The task was to identify which of 9 crystals that contain tantalum has a minimum direct gap of 3.3 eV within 0.1 eV. The minimum direct gap was computed successively for individual candidates with AM05 in VASP 6.6.1. The volume per atom of each candidate, known from earlier calculations, is listed in the following table.

```
candidate	structure	volume per atom (Å³)
Ta3VSe10	Amm2	31.849
Ba2TaBiO6	Fm-3m	15.840
TaAlGe2O6	Fm-3m	11.215
Ta3VS10	Amm2	27.589
Ba2TaBiO6	Pmm2	17.776
LiTaO3	R-3c	10.688
TaAgO3	cubic perovskite	12.381
Sr2TaGaO6	Fm-3m	12.304
Sr2TaAlO6	Fm-3m	11.803
```

Earlier results for crystals that contain tantalum show that those with a larger volume per atom mostly have a smaller minimum direct gap. This trend was used to guide the choice among the candidates.

1. The first candidate, Ta3VSe10, gives a minimum direct gap of 0.3 eV.
2. The value lies below the target. The next candidate, TaAgO3, has a smaller volume per atom of 12.381 Å³ and gives 2.2 eV.
3. Since the result is too low, LiTaO3, whose volume per atom is smaller at 10.688 Å³, was calculated next, giving 3.3 eV.

With the tolerance met, this crystal is identified as the one sought.